Search over 12 crystals of space group P4/mmm for a volume per atom of 26.87 Å³ within 0.70 Å³. Method: r2SCAN in VASP, one candidate per run. Already available for all candidates is the mean atomic mass:

```
candidate   mean atomic mass (u)
Sr2SeS                     71.57
ScAl2GaN4                  28.08
NaSc2AgTe4                 91.40
ScVPb2O6                   60.63
BaTi2PbO6                  53.63
VMoC2                      42.73
Mg3ZnO4                    25.29
PbSnS2                     97.51
KNb4O5F                    46.34
NaLiTa2O6                  48.78
Ge2SnO3                    51.99
HfRuPb2O6                  79.00
```

Among crystals of space group P4/mmm, a higher mean atomic mass has mostly gone with a larger volume per atom in earlier results, and the choice follows this.

1. First: Ge2SnO3, giving 13.65 Å³.
2. Too low. Next is NaSc2AgTe4, whose mean atomic mass is higher (91.40 u). Result: 26.69 Å³.

This crystal is therefore the answer, found after two runs.